The question for LiAl2Rh (Heusler) is at which biaxial strain in the (001) plane its Fermi velocity reaches 8.00 ×10⁵ m/s, within 0.01 ×10⁵ m/s. We answer it with PBEsol calculations in GPAW. Runs exist for -1, 0, +1 and +2 % and for no other settings, so the question has to be answered on this grid.

Our first run is at 0 %. It gives 8.08 ×10⁵ m/s. The result is too high, but from one point we cannot yet see the direction. A second run at -1 % gives 8.10 ×10⁵ m/s. The value moved away from the target, so the next setting is +1 %, on the opposite side. The result is 8.05 ×10⁵ m/s. The change was in the right direction, yet too small. Going further, to +2 %, gives 8.00 ×10⁵ m/s. This result is close enough to the target of 8.00 ×10⁵ m/s, and the search stops after four runs.